### Searching over the biaxial strain in the (0001) plane for a wanted density of Mn2NiAuSb2 (R3m)

The density of Mn2NiAuSb2 (R3m) depends on the biaxial strain in the (0001) plane. We look for the biaxial strain in the (0001) plane that gives 8.62 g/cm³, within 0.01 g/cm³. For this we run PET-OMat-S calculations in UPET. Only a fixed set of settings is available. These are -1, -0.5, 0, +0.5 and +1 %.

At -0.5 %, the first run gives 8.58 g/cm³.

So far the result is too low. Since stretching a crystal usually lowers its density, we move to -1 %. The result is 8.62 g/cm³.

This value is close enough to the target. No further runs are needed.